# Finding the biaxial strain in the (010) plane that gives Ni3Cu5 (P2/m) a chosen volume per atom

Our target is a volume per atom of 11.420 Å³ for Ni3Cu5 (P2/m), within 0.020 Å³. We vary the biaxial strain in the (010) plane and calculate each setting with EAM in LAMMPS. We restrict the search to -1.5, -0.75, 0, +0.75 and +1.5 %, since these are the only settings at which a run is possible.

A first calculation at 0 % gives 11.632 Å³. The value so far is too high. Since stretching a crystal usually gives it more volume, we move to -0.75 %, which gives 11.526 Å³. A linear estimate from the last two runs points to about -1.50 %. We run at -1.5 %, the closest setting we have, and get 11.427 Å³. This is within the tolerance, so the search stops here.